Screening crystals with the cubic perovskite structure by minimum direct gap

I searched 10 crystals with the cubic perovskite structure for a minimum direct gap of 5.272 eV, with a tolerance of 0.200 eV, calculating one candidate at a time with HSE06@PBE in GPAW. For the structures I used r2SCAN relaxations done in advance, with a different method from the one used here.

The table below gives the known mean atomic mass of each candidate.

```
candidate	mean atomic mass (u)
LaAlO3	42.78
CaHfO3	53.31
CsCdCl3	70.33
YAlO3	32.78
SrZrO3	45.37
CsGeCl3	62.38
CsSnI3	126.46
CaSnO3	41.36
TlGeI3	131.54
RbPbBr3	106.48
```

Among crystals with the cubic perovskite structure, a higher mean atomic mass has mostly gone with a smaller minimum direct gap in earlier results. I relied on that when picking candidates.

The first candidate is CaSnO3, and its minimum direct gap comes out as 4.589 eV. The value is too low, so YAlO3 is tried next for its lower mean atomic mass of 32.78 u. It gives 5.376 eV. This crystal is the one I was searching for.